Question: at which strain along [001] under uniaxial stress does the mean nearest-neighbour distance of Y3Ga2Ir2Sb2 (C2/m) reach 2.691 Å, within 0.001 Å? The answer is obtained from PBEsol calculations in Quantum ESPRESSO 7.5. Calculations are available only at 0, +0.5, +1 and +1.5 %.

Run 1: +0.5 %, result 2.681 Å. The result is too low. The next setting, +1 %, was taken on the side indicated by the fact that stretching a crystal usually moves its atoms apart. It gave 2.686 Å. A straight line through the last two runs reaches the target at about +1.50 %. The nearest available setting is +1.5 %, which gives 2.690 Å. This is within the tolerance of the target, and the search ends.

The table below gives every run in chronological order.

| strain (%) | mean nearest-neighbour distance (Å) |
|---|---|
| 0.5 | 2.681 |
| 1 | 2.686 |
| 1.5 | 2.690 |